The question here is at which share of As replaced by P the Young's modulus of In2CdSnAs4 (I-42m) reaches 67.3 GPa, within 0.6 GPa. I answered it with PBEsol calculations in VASP. Results can be computed for 0, 25, 50, 75 and 100 %, but not for any other setting.

The first run, at 25 %, gives 68.7 GPa.

The result is above the target. With only one run, the direction is not yet known. A second run at 0 % gives 65.5 GPa. No setting meets the target of 67.3 GPa. It falls between the results for 0 % and 25 %, which are neighbours. Both results miss the tolerance. The best choice is 25 %, which gives 68.7 GPa. Linear interpolation puts the target at about 14 %.